### Setting the change in volume per atom of Mg2CdFeO4 (P4/mmm) by varying the pressure

We search for the pressure that sets the change in volume per atom of Mg2CdFeO4 (P4/mmm) to -2.122 % within 0.300 %. Each run uses PBEsol in the unnamed plane-wave code. Calculations are available only at 2.5, 5, 7.5 and 10 GPa.

The first run, at 5 GPa, gives -4.089 %.

The first value is too low. To learn which way to move, we run at 2.5 GPa. This gives -2.185 %. The search is complete after two runs, as this result lies within the tolerance.